Take CaCu5 (P6/mmm). Which share of Cu replaced by Pt gives it a mean nearest-neighbour distance of 2.555 Å, to within 0.009 Å? We'll find out by running PET-OMAD-S in UPET 0.3.1. The choices are 0, 20, 60, 80 and 100 %. Those are the only settings we can run.

We start at 80 %. That gives 2.657 Å.
The value is too high. To see which way it moves, we need a second run. At 20 % it's 2.559 Å.
This one is within the tolerance. So we are finished. It took two runs.